We ask at which biaxial strain in the (11-20) plane the volume per atom of NbCrCN (P3m1) reaches 9.610 Å³, within 0.020 Å³, and answer this with calculations using PBEsol in VASP. We restrict the runs to 0, +1, +2 and +3 %, and no intermediate settings are computed.

A first run at 0 % returns 9.481 Å³.

The value so far is too low. Since stretching a crystal usually gives it more volume, the search moves to +1 %, which gives 9.607 Å³.

The value now falls within the tolerance, which ends the search after two runs.